The task: among 15 bromine-doped crystals that contain selenium, find one with a change in volume per atom of 5.1 %, within 0.1 %. Each candidate is calculated in turn with MACE-MPA-0 in MACE.

Each candidate has a known distance to the site's neighbours. These values come from earlier calculations and are listed below.

```
candidate     crystal structure                                                                defect  mean distance to neighbours (Å)
MgHgSe2                  P6_3mc                                            Br-doped, cell of 32 atoms                            2.965
OsSe2                      Pa-3                                            Br-doped, cell of 24 atoms                            2.597
Cu2ZnSnSe4                I-42m                                            Br-doped, cell of 32 atoms                            2.750
BaCu2Se2                 I4/mmm                                            Br-doped, cell of 25 atoms                            3.114
Zn3Se2S                    P3m1                                            Br-doped, cell of 24 atoms                            2.682
Zn2Cd2SeS3                 P3m1                                            Br-doped, cell of 32 atoms                            2.809
Cd2SeS                      R3m  Br-doped, +0.5% biaxial strain in the (0001) plane, cell of 28 atoms                            2.925
Cd3TeSeS                   P3m1                                            Br-doped, cell of 36 atoms                            3.024
InCuSe2                   I-42d                                            Br-doped, cell of 32 atoms                            2.833
ZnCdSeS                    P3m1                                            Br-doped, cell of 32 atoms                            2.801
Na2Ag2TeSe                 P4mm                                            Br-doped, cell of 24 atoms                            3.314
Ti3Se4                   P6_3/m                                            Br-doped, cell of 28 atoms                            2.702
HfSeS                       R3m                                            Br-doped, cell of 24 atoms                            2.847
MgZnSe2                    P3m1                                            Br-doped, cell of 32 atoms                            2.832
Ag2HgSnSe2S2                 C2                                            Br-doped, cell of 32 atoms                            3.000
```

We can use a trend here. Earlier results for bromine-doped crystals that contain selenium show that the change in volume per atom is mostly larger where the distance to the site's neighbours is larger. This points to the next candidate.

1. Candidate one is Br-doped Zn2Cd2SeS3. Its calculated change in volume per atom is 2.0 %.
2. That is too low. So a crystal with a larger distance to the site's neighbours comes next: Br-doped Na2Ag2TeSe, whose distance to the site's neighbours is 3.314 Å. It gives 5.1 %.

This is within the tolerance. It is the crystal we were looking for.